# Finding the biaxial strain in the (100) plane that gives Ba2ZrTiO6 (Amm2) a chosen strain normal to the plane

What biaxial strain in the (100) plane gives Ba2ZrTiO6 (Amm2) a strain normal to the plane of -1.05 %, within 0.10 %? PBE calculations in the unnamed code provide the answer. The choice is limited to -2, -1, +1 and +2 %, since runs are possible only there.

The first result, at -2 %, is 1.31 %.

So far the result is too high, and a crystal that is stretched in a plane usually gets thinner across it. The search therefore continues with +1 %, giving -0.64 %.

A linear estimate from the last two runs puts the target near +1.6 %. The closest available setting is +2 %, which gives -1.28 %.

Between +1 % and +2 % no further setting exists, although the target of -1.05 % falls between their results. Neither is close enough. +2 % comes closest, at -1.28 %, and a straight line through both results reaches the target at roughly +1.6 %.